Matching a wanted band gap among crystals of space group P-4m2

Which of 13 crystals of space group P-4m2 has a band gap of 1.2 eV, within 0.1 eV? To find out, the band gap is calculated with WC in FLEUR, one candidate at a time. The atomic positions and cell shapes were taken from PBEsol relaxations done beforehand.

The mean atomic masses of all candidates are known from the start:

```
candidate  mean atomic mass (u)
YGaN2                     46.66
MgZnS2                    38.45
YAlN2                     35.98
Cd2TeS                    96.12
GeSnC2                    53.84
GaInP2                    61.62
In4As3P                   89.38
GeSiC2                    31.18
V2Cu3Ir3                 108.65
TiSiC2                    24.99
Hf3SiO8                   57.63
HfSiC2                    57.65
GaInBi2                  150.63
```

The search is guided by earlier results for crystals of space group P-4m2, in which a higher mean atomic mass usually came with a smaller band gap.

1. We begin with MgZnS2. Its band gap comes out as 2.5 eV.
2. The result is too high. Aiming lower, we pick a candidate with a higher mean atomic mass, namely Cd2TeS with 96.12 u, and obtain 0.4 eV.
3. The last two results, taken along a straight line, suggest a mean atomic mass of about 74.15 u. Among the remaining candidates, GaInP2 with 61.62 u lies closest. Its result is 0.9 eV.
4. Since the result is too low, the search turns to GeSnC2, whose mean atomic mass is lower at 53.84 u. Its result is 1.3 eV.

This crystal meets the target, and the search stops here.